Aim: find the thickness of a film with (0001) faces at which Co (hcp) has a density of states near the Fermi level of 0.900 states/eV per atom, within 0.007 states/eV per atom, using PBEsol in SIESTA. Structures come from an earlier relaxation with PBE. Calculations can be done at 6, 10.1, 14.1 and 18.1 Å and at no other settings.

The search starts at 10.1 Å, which gives 1.003 states/eV per atom. The result is too high. To find the direction, a second run is made at 6 Å, which gives 1.208 states/eV per atom. The last step moved away from the target, so the search turns to 14.1 Å, on the other side. It gives 0.902 states/eV per atom. This is within tolerance of the target, so the search ends.